Question: which of 11 crystals of the CsCl type has a lattice parameter a of 2.818 Å, within 0.030 Å? The lattice parameter a is calculated for one candidate at a time, with LDA in GPAW 26.7.0. Known mean atomic masses of the candidates:

| candidate | mean atomic mass (u) |
|---|---|
| ScIr | 118.59 |
| MnCo | 56.94 |
| IrSi | 110.15 |
| ScCd | 78.68 |
| NiRu | 79.88 |
| ScRu | 73.01 |
| ZnNi | 62.04 |
| CoCu | 61.24 |
| TaRu | 141.01 |
| LiPb | 107.07 |
| NbW | 138.37 |

Guide for the choice: in earlier results for crystals of the CsCl type, mean atomic mass and lattice parameter a mostly rise together. First candidate: ScRu, with a lattice parameter a of 3.134 Å. To bring the value down, MnCo is chosen (mean atomic mass 56.94 u, lower). Result: 2.778 Å. By a straight-line estimate the target lies at a mean atomic mass of about 58.75 u. Next is CoCu (61.24 u), the closest left: 2.762 Å. CoCu does not fit the trend and moves the value away from the target. The mean atomic mass cannot be the whole story. To bring the value up, ZnNi is chosen (mean atomic mass 62.04 u, higher). Result: 2.804 Å. Done after four runs. ZnNi gives 2.804 Å, close enough to 2.818 Å.